Among 13 crystals that contain molybdenum, which reaches a density of 7.5 g/cm³ to within 0.3 g/cm³? UPET calculations with PET-OMat-S, one candidate at a time, will tell.

The mean atomic mass of each candidate is already known:

| candidate | structure | mean atomic mass (u) |
|---|---|---|
| MoSiGe | I4mm | 65.6 |
| TiNb2MoN4 | P2/m | 48.2 |
| CrW2MoN4 | P3m1 | 71.5 |
| TiTa2Mo3 | P4/mmm | 116.3 |
| Ti2AlMo | P4/mmm | 54.7 |
| Sr2MgMoO6 | I4/m | 39.1 |
| Nb2NiWMo4 | P4/mmm | 101.5 |
| KAgMo2C2 | P-6m2 | 60.5 |
| Ti2MoN3 | P-3m1 | 39.0 |
| ReMoO6 | P42_12 | 47.3 |
| TaMoN2 | P3m1 | 76.2 |
| WMoO5 | I4mm | 51.4 |
| Zr2NbMoB8 | Pmmm | 38.1 |

In earlier results for crystals that contain molybdenum, mean atomic masses and densities mostly rise together: a higher mean atomic mass, a higher density. The selection follows this trend.

The calculation for ReMoO6, the first candidate, yields 5.7 g/cm³.

Since that is too low, MoSiGe, with a higher mean atomic mass of 65.6 u, is next. Result: 7.5 g/cm³.

That is the crystal sought. Search complete after two runs.